### Which share of Al replaced by Ga gives Al2InN3 (Cm) the wanted lattice parameter a

Calculations with PBE in VASP serve to determine the share of Al replaced by Ga at which Al2InN3 (Cm) reaches a lattice parameter a of 12.2739 Å, within 0.0100 Å. The accessible settings are limited to 0, 25, 50, 75 and 100 %, and no intermediate values can be run.

At 0 %, the first run gives 12.0784 Å. With the first run at the end of the available range and its result too low, all remaining candidates lie on one side. 25 % is tried next and gives 12.1619 Å. From a linear estimate through the last two runs, the target lies near 59 %. The run at 50 %, the closest available, gives 12.2185 Å. The last two runs, joined by a straight line, put the target near 74 %. 75 % is the closest available setting and gives 12.2712 Å. This is within the tolerance of the target, and the search ends.